Calculations with PBE, carried out in VASP, are used to find the pressure at which K4NaCl5 (I4/m) has a volume per atom of 30.5 Å³, to within 0.3 Å³. At settings other than 0, 2, 4 and 8 GPa, no runs could be done.

At 2 GPa, the first calculation yields 27.9 Å³.

It is known that pressure lowers the volume per atom. With the current value too low, the search therefore moves to 0 GPa, where the result is 30.6 Å³.

The deviation from the target is now within the tolerance, and the search is concluded.

Interpolating between the calculated points, exactly 30.5 Å³ would be reached at about 0.07 GPa.